### Which of the crystals that contain lanthanum has the wanted mean nearest-neighbour distance?

The goal is a mean nearest-neighbour distance of 2.18 Å, within 0.03 Å. There are 12 crystals that contain lanthanum to choose from, and each is calculated with SevenNet-l3i5 in SevenNet only when needed.

The mean atomic mass of each candidate is already known and is listed below:

| candidate | mean atomic mass (u) |
|---|---|
| La2NiSiO6 (P-1) | 46.06 |
| LaSiGe (I-4m2) | 79.88 |
| La4B2NO4 (Cm) | 59.57 |
| CaLaSn2O6 (R32) | 51.24 |
| La2AlFeO6 (P4/mmm) | 45.66 |
| CsLaSn2O6 (I-42m) | 60.52 |
| LaCr2B6 (Immm) | 34.20 |
| La2TiCoS6 (Fm-3m) | 57.70 |
| LaAl2SbO6 (I-42m) | 41.06 |
| La2O3 (Ia-3) | 65.16 |
| KLaTi2O6 (Fm-3m) | 36.97 |
| La2ScIn9 (P-3m1) | 113.01 |

The choice is guided by earlier results for crystals that contain lanthanum, where a larger mean nearest-neighbour distance is mostly found together with a higher mean atomic mass.

As a first candidate, La2AlFeO6 gives 2.07 Å. The result is too low, so the search moves to a higher mean atomic mass. For CaLaSn2O6, with 51.24 u, the value is 2.19 Å. This crystal matches the target of 2.18 Å within the tolerance, so it is the one we were looking for.